## Screening films with (100) faces for a specified electron affinity

Sought: one of 10 films with (100) faces with an electron affinity of 3.643 eV, within 0.080 eV. Candidates are calculated one at a time with rev-vdW-DF2 in CP2K. Before these calculations, each structure was relaxed with PBEsol. For each candidate, the band gap from earlier calculations is:

```
candidate        crystal structure                     film  band gap (eV)
BaCu2S2(100)                I4/mmm                    7.7 Å           0.42
BaAl2Te4(100)                 I422                   16.9 Å           1.66
Ba2Cu2O3(100)                    –  13 Å, Ba at the surface           1.74
MgScSe2I(100)                I-4m2                    4.3 Å           1.68
PbBrF(100)                  P4/nmm                    8.3 Å           3.35
HfO2(100)                 P4_2/nmc                    3.6 Å           3.92
Cd5TeSe2S2(100)               Imm2                    8.6 Å           1.49
ZnCd2SeS2(100)               I-4m2                    8.1 Å           1.51
ZnSb2O6(100)              P4_2/mnm                    7.0 Å           1.53
GaInS2(100)                 Pmn2_1                    7.5 Å           1.33
```

Within films with (100) faces, earlier results show band gap and electron affinity mostly moving in opposite directions, a larger band gap with a smaller electron affinity. This guides the search.

The search starts with ZnSb2O6(100), which gives 6.900 eV. This is too high, so the next candidate has a larger band gap: PbBrF(100), with 3.35 eV. It gives 3.241 eV. The value falls short of the target, so the next candidate has a smaller band gap. Ba2Cu2O3(100), at 1.74 eV, gives 1.988 eV. The rule of thumb fails for Ba2Cu2O3(100), whose result lies further from the target. The band gap is not the only factor. Since the result is too low, the next candidate has a smaller band gap. I chose BaAl2Te4(100) (1.66 eV), which gives 3.785 eV. Too high. Next is a crystal with a larger band gap: MgScSe2I(100), at 1.68 eV. It gives 3.620 eV. The result is within the tolerance. This crystal is the one sought, found after five runs.